Among 15 crystals of space group R3c, one with a lattice parameter a of 5.184 Å is sought. The tolerance is 0.020 Å. Calculations run one by one with LAMMPS and rigid-ion Morse.

For each candidate, the mean atomic mass is known in advance:

| candidate | mean atomic mass (u) |
|---|---|
| ZnSiO3 | 28 |
| MgZrO3 | 33 |
| ScAlO3 | 24 |
| CrFeO3 | 31 |
| MnSnO3 | 44 |
| MgSnO3 | 38 |
| MgTiO3 | 24 |
| TiMnO3 | 30 |
| ZrZnO3 | 41 |
| ZnGeO3 | 37 |
| CoSnO3 | 45 |
| TiNiO3 | 31 |
| MgSiO3 | 20 |
| TiZnO3 | 32 |
| ZrMnO3 | 39 |

Earlier results for crystals of space group R3c show a trend. Those with a higher mean atomic mass mostly have a larger lattice parameter a. This guides the choice of candidate. The calculation for MgZrO3 comes first. Its lattice parameter a is 5.300 Å. The value is too high. The search moves to a lower mean atomic mass. For ZnSiO3, with 28 u, the result is 4.872 Å. The last two results, joined by a straight line, suggest a mean atomic mass of about 32 u. Among those left, TiZnO3 (32 u) is closest, and it gives 5.061 Å. The search ends without a match. The results so far and the rule that guided the search place the wanted mean atomic mass between 32 u and 33 u. No untried candidate has a mean atomic mass in that range. The closest result was that of MgZrO3, at 5.300 Å.